## Choice of the biaxial strain in the (0001) plane for a wanted in-plane stress in Hf2Se3S (P-3m1)

The in-plane stress of Hf2Se3S (P-3m1) is to be brought to −0.7 GPa, within 0.1 GPa. The required biaxial strain in the (0001) plane is found by runs with CHGNet 0.3.0+D3(BJ), done in the chgnet package. Available settings: -2, -1, +1 and +2 %. No other settings can be run.

First, +1 % is tried. It gives 0.6 GPa. −2 % is chosen next. The reason is that the current value is too high and more stretching needs more tensile stress. The run at −2 % gives −1.4 GPa. The last two runs are joined by a straight line. It meets the target at about −1.0 %. At −1 %, the nearest setting, −0.8 GPa is found. The run at −1 % gives −0.8 GPa. The target is met. The search took three runs.